We calculate the Fermi velocity of LaY (WC type) with LDA in FLEUR at several values of the pressure until it equals 2.81 ×10⁵ m/s within 0.03 ×10⁵ m/s. The search is restricted to the settings 0, 2, 4 and 8 GPa.

At 0 GPa: 2.65 ×10⁵ m/s. Since the first run, at an end setting, already gave a value that is too low, only one side is left. Next: 2 GPa, giving 2.83 ×10⁵ m/s. This matches 2.81 ×10⁵ m/s within the tolerance. The search ends after two runs.